For MgGeN2 (R-3m), the strain along [0001] under uniaxial stress is changed until the volume per atom is 9.840 Å³, within 0.010 Å³. All runs are done with PBE in VASP 6.6.1. Only the values -1.6, -0.8, 0, +0.8 and +1.6 % can be sampled in the calculations.

The starting point is 0 %. It gives 9.712 Å³.
The last value was too low. It is known that stretching a crystal usually gives it more volume. This points to +1.6 % as the next setting. The run gave 9.843 Å³.
This result lies close enough to the target of 9.840 Å³. The search stops after two runs.
Between the runs, an interpolation puts the exact value of 9.840 Å³ at about +1.563 %.